Which of the 11 films with (11-20) faces has a surface energy of 1.44 J/m², to within 0.05 J/m²? Calculations with PET-MAD-S 1.6 in UPET 0.3.1 answer this, taking one candidate at a time.

Values of mean nearest-neighbour distance for the candidates, from earlier calculations:

```
candidate	crystal structure	film	mean nearest-neighbour distance (Å)
ZnSnSbAs(11-20)	R3m	4.3 Å	2.530
Ga3Sb2As(11-20)	P3m1	6.4 Å	2.540
AlSb(11-20)	wurtzite	8.7 Å	2.642
LiNiIO6(11-20)	P312	5.0 Å	1.815
MgTe(11-20)	NiAs type	12.5 Å	2.870
Hg5Se4S(11-20)	R3m	4.3 Å	2.559
WMoN2(11-20)	P3m1	4.4 Å	1.961
CsMgCl3(11-20)	P6_3/mmc	7.4 Å	2.669
ScAlN2(11-20)	P3m1	10.0 Å	1.903
Si2GeSnC2(11-20)	P3m1	5.2 Å	1.946
InAu2Bi(11-20)	P-6m2	4.4 Å	2.784
```

Among films with (11-20) faces, a larger mean nearest-neighbour distance has in earlier results mostly gone with a lower surface energy. The choice of candidates follows this rule. The first run, on Ga3Sb2As(11-20), yields 0.59 J/m². The value is below the target, which calls for a smaller mean nearest-neighbour distance. ScAlN2(11-20), at 1.903 Å, gives 1.56 J/m². From a straight line through the two latest results, the mean nearest-neighbour distance sought is about 1.982 Å, so WMoN2(11-20), whose mean nearest-neighbour distance of 1.961 Å is nearest among those remaining, is calculated next. It gives 1.43 J/m². With this result the crystal matches the target of 1.44 J/m² within the tolerance, and the search stops.